## Ba2MgWO6 (Fm-3m): adjusting biaxial strain in the (001) plane to reach a prescribed volume per atom

This search seeks the biaxial strain in the (001) plane for which Ba2MgWO6 (Fm-3m) has a volume per atom of 13.029 Å³, with a tolerance of 0.020 Å³. Each run is a PBEsol calculation performed in VASP. Within this study, a crystal can be evaluated at -1.6, -0.8, 0, +0.8 and +1.6 % only.

The first run, at 0 %, gives 13.147 Å³.

So far the value is too high. It is known that stretching a crystal usually gives it more volume. The search therefore moves to -0.8 %, and the result is 13.025 Å³.

This agrees with the target of 13.029 Å³ within the tolerance, and the search ends after two runs.